The aim was to find the strain along [001] under uniaxial stress for which the Fermi velocity of AgTe2Se (I4/mmm) equals 8.025 ×10⁵ m/s to within 0.040 ×10⁵ m/s. To this end, r2SCAN calculations were run with VASP. Calculations can be performed only at the following settings: -4.5, -3, -1.5 and 0 %.

The search was started at 0 %. The result was 8.106 ×10⁵ m/s. A value above the target was obtained in the first run, which used a setting at one end of the range. The search is therefore continued on the one remaining side, with -1.5 %. The result is 7.881 ×10⁵ m/s. No setting reaches the target within the tolerance. The target of 8.025 ×10⁵ m/s lies between the results for the neighbouring settings -1.5 % and 0 %, but neither result is close enough. The closest is obtained with 0 %, at 8.106 ×10⁵ m/s. A straight line between the two results reaches the target at about -0.5 %.